Which of 10 crystals of space group R3m reaches a formation energy of -2.18 eV/atom? A deviation of up to 0.09 eV/atom is accepted. The candidates are calculated one after the other, using PBE in Quantum ESPRESSO.

Known values of the mean nearest-neighbour distance from earlier calculations are listed for all candidates.

```
candidate    mean nearest-neighbour distance (Å)
Na2ZrAlBO6                                1.7842
MgIrP2                                    2.3223
TiTaAlC                                   2.3236
Ti3VWC5                                   2.1425
MgZn7O8                                   1.9997
Ge2BiSb3Te8                               3.0236
Zr2MnCoSe2                                2.5103
In5B2As3P4                                2.3822
Hf3C2                                     2.2521
Hf2TiN2                                   2.2218
```

Earlier results cover crystals of space group R3m. Within this group, the formation energy is mostly higher when the mean nearest-neighbour distance is larger. This trend guides the next choice.

1. Run 1: Hf3C2. Result: -0.80 eV/atom.
2. Since the value is too high, Na2ZrAlBO6 follows. Its mean nearest-neighbour distance of 1.7842 Å is smaller. The calculation gives -2.49 eV/atom.
3. A linear estimate from the last two results gives a mean nearest-neighbour distance of about 1.8700 Å. The closest remaining candidate is MgZn7O8, with 1.9997 Å. Its result is -1.56 eV/atom.

Outcome: no crystal found. Range expected for the mean nearest-neighbour distance: 1.7842 Å to 1.9997 Å. This range follows from the results so far and the search rule. No untried candidate lies within it. Closest result: -2.49 eV/atom, obtained for Na2ZrAlBO6. Runs made in total: three runs.